The change in volume per atom of NbW (Cmmm) should come to -3.51 %, within 0.20 %. I searched for the pressure that does this, using PBE in GPAW 26.7.0. We can only run it at 3, 6, 9 and 12 GPa.

I began with a run at 12 GPa. It came out at -4.55 %. My first run was at an end of the range. The value came out too low. That leaves settings on one side only, so I moved to 6 GPa. It gives -2.41 %. A straight line through the two latest results hits the target near 9.1 GPa. The nearest setting is 9 GPa, and there the result was -3.51 %. This lies within the tolerance of the target. The search took three runs.